# Matching a wanted ionisation energy among films with (11-20) faces

Here the aim is to find, among 13 films with (11-20) faces, one with an ionisation energy of 6.018 eV, within 0.100 eV. The calculations use PBE0@PBE in GPAW 26.7.0 and cover one candidate at a time. These calculations start from structures relaxed with r2SCAN. For each candidate, the band gap is already known from earlier calculations. The following table gives these values.

```
candidate        crystal structure    film  band gap (eV)
HfSiC2(11-20)                  R3m   8.2 Å          2.128
Al2InBP4(11-20)               P3m1   7.5 Å          2.724
CaCd2P2(11-20)               P-3m1   6.5 Å          1.746
MgCdSeS(11-20)                P3m1   6.2 Å          3.883
GaAs(11-20)               wurtzite   8.1 Å          2.745
ZnCdTe2(11-20)                P3m1   4.4 Å          3.899
Cs2PtC2(11-20)               P-3m1   5.8 Å          1.843
Cd2HgS3(11-20)                P3m1   8.3 Å          2.859
Al2InP3(11-20)                P3m1   6.0 Å          2.010
BaMgC2O6(11-20)               R-3m   7.5 Å          6.501
Cd2TeSe(11-20)                P3m1   6.7 Å          3.084
KBiS2(11-20)                  R-3m  10.2 Å          2.493
CdTe(11-20)               wurtzite  11.5 Å          2.806
```

The choice is guided by earlier results. For films with (11-20) faces, those with a larger band gap mostly show a higher ionisation energy. The first calculation is for CdTe(11-20). Its ionisation energy is 6.177 eV. The result is too high. The next candidate is Al2InBP4(11-20), with a smaller band gap of 2.724 eV. It gives 6.029 eV. This crystal fits. Two runs were made in all.